The question is at which biaxial strain in the (001) plane the minimum optical phonon frequency of Si2N2O (Cmc2_1) reaches 180.91 cm⁻¹, within 0.70 cm⁻¹. I answered it with PBEsol calculations in VASP. The available settings for runs are 0, +1, +2 and +3 %, and no others.

At 0 %, the first run gives 175.52 cm⁻¹. With the first run at the limit of the range giving a value that was too low, every remaining setting lies on one side of it. Next in line was +1 %, which gave 176.06 cm⁻¹.

Right direction, too short a step. Going further, to +3 %, gives 188.63 cm⁻¹. Drawing a straight line through the last two results puts the target near +1.8 %. I ran the nearest setting, +2 %, and got 181.23 cm⁻¹. At +2 % the result, 181.23 cm⁻¹, meets the target of 180.91 cm⁻¹. That took four runs.